Finding the strain along [0001] under uniaxial stress that brings BiSb (R3m) to a chosen minimum optical phonon frequency

We look for the strain along [0001] under uniaxial stress that brings the minimum optical phonon frequency of BiSb (R3m) to 92.99 cm⁻¹, within 0.50 cm⁻¹, using LDA calculations in GPAW 26.7.0. We can compute the crystal only at 0, +1.5, +3 and +4.5 %.

We start at 0 % and obtain 84.60 cm⁻¹. The search starts at an extreme setting, and the value there is too low. That leaves only one direction to go. Setting +3 % comes next and yields 93.15 cm⁻¹. The value falls inside the tolerance around the target, which ends the search after two runs.